Search over biaxial strain in the (001) plane for Zr3HfO8 (Amm2): the minimum direct gap should come to 3.85 eV within 0.02 eV. Calculations: PBEsol, VASP. Calculations can be done at -1.5, -0.75, 0, +0.75 and +1.5 % only.

Starting at 0 %, the result is 4.18 eV. The value is above the target, and the direction is not yet known. Second run at +1.5 % gives 3.85 eV. This meets the target within the tolerance, and no further runs are needed.